Using rev-vdW-DF2 in VASP 6.6.1, we will search for the strain along [100] under uniaxial stress at which the volume per atom of CrCoS2Br2 (Pmm2) comes to 20.686 Å³, allowing a deviation of 0.006 Å³. For this question, the allowed settings are -1.5, -1, -0.5 and 0 %. A run at any other setting is not possible.

The first calculation, at 0 %, gives 20.802 Å³. So far the value is too high. Since stretching a crystal usually gives it more volume, the next setting should lie on the side this points to, so we try −0.5 %. It gives 20.763 Å³. From the last two runs, a linear estimate puts the target at roughly −1.49 %. We take −1.5 %, the nearest available setting, and obtain 20.682 Å³. We are now within the tolerance, which ends the search after three runs.